## Comparing films with (0001) faces against a target surface energy

This brief searches 13 films with (0001) faces for one whose surface energy is 0.71 J/m², to within 0.06 J/m². Each candidate is calculated in turn with SevenNet-l3i5+D3(BJ), using SevenNet. Below, the mean nearest-neighbour distance of each candidate is given as found in earlier calculations.

```
candidate	crystal structure	film	mean nearest-neighbour distance (Å)
AlGaO3(0001)	R-3	8.9 Å	1.8614
La2O3(0001)	P-3m1	6.2 Å	2.4216
Si3N4(0001)	P6_3/m	5.8 Å	1.6583
Ge3N4(0001)	P6_3/m	6.2 Å	1.7886
In2O3(0001)	R-3c	9.7 Å	2.0966
GaInO3(0001)	R-3	4.7 Å	2.0129
Al2O3(0001)	R-3c	10.8 Å	1.8078
SiO2(0001)	P3_221	5.5 Å	1.5796
Ga2O3(0001)	R-3c	6.7 Å	1.8762
SrCd2P2(0001)	P-3m1	14.6 Å	2.7014
ScInO3(0001)	R-3	14.5 Å	2.0760
Y2O3(0001)	R-3c	14.9 Å	2.1995
BeF2(0001)	P3_121	10.6 Å	1.5160
```

For films with (0001) faces, earlier results suggest that the mean nearest-neighbour distance and the surface energy tend to move in opposite directions. Candidates with a larger mean nearest-neighbour distance are therefore expected to have a lower surface energy.

The search begins with In2O3(0001). Its surface energy is 1.30 J/m². Too high. A larger mean nearest-neighbour distance should help, so La2O3(0001) (2.4216 Å) comes next and yields 0.92 J/m². Next comes SrCd2P2(0001), whose mean nearest-neighbour distance of 2.7014 Å is closest to the linear estimate of 2.6012 Å. Its result is 0.69 J/m². This is the crystal that was sought, and no further candidates need to be checked.